## Screening of silver-doped crystals by change in volume per atom

The task is to find a crystal with a change in volume per atom of -0.46 %, within 0.10 %, among 13 silver-doped crystals. Calculations run one by one with r2SCAN in the unnamed plane-wave code. For each candidate, the distance to the site's neighbours is already known from earlier calculations. The values are:

<table>
<tr><th>candidate</th><th>crystal structure</th><th>defect</th><th>mean distance to neighbours (Å)</th></tr>
<tr><td>Ir3W</td><td>P6_3/mmc</td><td>Ag-doped, cell of 24 atoms</td><td>2.770</td></tr>
<tr><td>Hg4TeSe3</td><td>P3m1</td><td>Ag-doped, cell of 32 atoms</td><td>2.694</td></tr>
<tr><td>CoPtO2</td><td>R-3m</td><td>Ag-doped, cell of 28 atoms</td><td>2.100</td></tr>
<tr><td>MgZnO2</td><td>Pmc2_1</td><td>Ag-doped, cell of 32 atoms</td><td>2.206</td></tr>
<tr><td>CdSe</td><td>rock salt</td><td>Ag-doped, cell of 32 atoms</td><td>2.857</td></tr>
<tr><td>ZnS</td><td>zinc blende</td><td>Ag-doped, cell of 54 atoms</td><td>2.469</td></tr>
<tr><td>InPt7</td><td>Fm-3m</td><td>Ag-doped, cell of 32 atoms</td><td>2.807</td></tr>
<tr><td>Cu3N</td><td>ReO3 type</td><td>Ag-doped, cell of 32 atoms</td><td>2.064</td></tr>
<tr><td>RuO2</td><td>P4_2/mnm</td><td>Ag-doped, cell of 24 atoms</td><td>2.166</td></tr>
<tr><td>Al4CuIr</td><td>R-3m</td><td>Ag-doped, cell of 24 atoms</td><td>2.644</td></tr>
<tr><td>SnO2</td><td>P4_2/mnm</td><td>Ag-doped, cell of 24 atoms</td><td>2.073</td></tr>
<tr><td>Li2AlGaO4</td><td>C222_1</td><td>Ag-doped, cell of 32 atoms</td><td>2.301</td></tr>
<tr><td>Fe</td><td>fcc</td><td>Ag-doped, cell of 27 atoms</td><td>2.620</td></tr>
</table>

Earlier results for silver-doped crystals show a trend. Those with a larger distance to the site's neighbours mostly have a smaller change in volume per atom. This guides the choice of the next candidate.

Candidate 1 is Ag-doped SnO2. The calculated change in volume per atom is 0.47 %.

The value is too high, so the search moves to a larger distance to the site's neighbours. Ag-doped Li2AlGaO4 has 2.301 Å, and its result is 3.72 %.

Ag-doped Li2AlGaO4 went the wrong way. So the distance to the site's neighbours alone does not decide the result. The search continues. With the value too high, Ag-doped CdSe follows, with a larger distance to the site's neighbours of 2.857 Å. It yields -0.47 %.

This crystal fits. The search is complete after three runs.